## Screening crystals of three elements by effective hole mass

This section searches 13 crystals of three elements for an effective hole mass of 0.72 mₑ within 0.10 mₑ. Each candidate is calculated in turn with PBEsol in VASP 6.6.1. Previous calculations already determine the minimum direct gap for every candidate, which the table summarises.

```
candidate,structure,minimum direct gap (eV)
LiGaS2,R3m,0.728
Sc2AsN,Cm,1.081
LaLuS3,Pnma,2.089
SrPbSe2,R-3m,1.366
Sc2SO2,P6_3/mmc,2.662
Al5C3N,P6_3mc,1.488
Ca3AsN,Pnma,0.801
Li4SiO4,Cmcm,5.333
Al7GaP8,Pm,1.726
Cd2PbSe3,P3m1,0.976
Zn3CdTe4,P3m1,0.887
KZnAs,P-6m2,0.408
BaLi4P2,I4_1/amd,1.301
```

For crystals of three elements, earlier results link a larger minimum direct gap to a mostly larger effective hole mass, and the search relies on this link.

We begin with BaLi4P2, which gives 2.69 mₑ. To bring the result down, we take a crystal with a smaller minimum direct gap, namely KZnAs at 0.408 eV. Its result is 0.15 mₑ. Drawing a straight line through the two latest results, we expect the target at a minimum direct gap of about 0.608 eV. We take LiGaS2, at 0.728 eV the closest left, and obtain 0.74 mₑ. The result matches the target within the tolerance, which identifies this crystal as the one sought.